At what biaxial strain in the plane normal to [001] does BN (P6_3/mmc) have a volume per atom of 9.45 Å³, to within 0.03 Å³? I find out with calculations in the unnamed code, using PBE+D3(BJ). Calculations can be done at 0, +0.6, +1.2, +2.4 and +3 % and at no other settings.

I start at +3 % and obtain 9.57 Å³. With the value too high at this point, I use the fact that stretching a crystal usually gives it more volume. Accordingly I run +2.4 % next, which gives 9.45 Å³. With this value inside the tolerance, the search is complete after two runs.